## The lattice parameter c of GaN (wurtzite) as a function of share of N replaced by P, with a search for a target value

Here I determine, with MACE-MPA-0 calculations in MACE 0.3.16, the share of N replaced by P at which GaN (wurtzite) has a lattice parameter c of 5.323 Å within 0.040 Å. Only the settings 0, 16.7, 66.7, 83.3 and 100 % can be calculated here.

The first run, at 16.7 %, gives 5.431 Å.

The value is too high. With only one run the direction is unknown, so I try 83.3 % next, which gives 6.227 Å.

A straight line through the last two runs reaches the target at about 8 %. The nearest available setting is 0 %, which gives 5.250 Å.

The search ends without a match. The target, 5.323 Å, falls between the results for the neighbouring settings 0 % and 16.7 %, and neither result is within the tolerance. My best run is 0 %, with 5.250 Å. A linear estimate between the two gives about 7 %.